The aim is to find, among 13 crystals that contain germanium, one with an effective electron mass of 0.44 mₑ, within 0.01 mₑ. Candidates are calculated one by one with RPBE in GPAW. Structures come from a prior relaxation with PBE.

Earlier calculations give the band gap of each candidate:

| candidate | structure | band gap (eV) |
|---|---|---|
| TiGeO4 | Pmn2_1 | 1.617 |
| Hf2SiGeO8 | Immm | 1.643 |
| Si2GeSnO8 | P1 | 3.064 |
| Si5GeSnC5 | R3 | 1.625 |
| Li2Sc2SiGe3O12 | P1 | 4.027 |
| Ge8Sn4Te8SeS3 | P3m1 | 0.579 |
| Si2GeSnO8 | Pmmm | 1.598 |
| Li2Al2SiGe3O12 | P1 | 3.763 |
| GeSnO3 | Amm2 | 1.089 |
| HfTiGe2O6 | Pmm2 | 1.648 |
| SiGe2SnO8 | P-1 | 1.431 |
| Mg2SiGeO6 | R3 | 4.528 |
| HfSiGe2N4O2 | P1 | 2.956 |

For crystals that contain germanium, earlier results show band gap and effective electron mass mostly rising together. A larger band gap therefore points to a larger effective electron mass. Candidate one is SiGe2SnO8, at 0.19 mₑ. The value falls short of the target, which points to a larger band gap. Li2Sc2SiGe3O12, with 4.027 eV, gives 0.62 mₑ. By a linear estimate from the last two results, the target lies near a band gap of 2.940 eV. The closest candidate left is HfSiGe2N4O2 (2.956 eV), which yields 0.45 mₑ. This crystal is the one sought, and the search ends.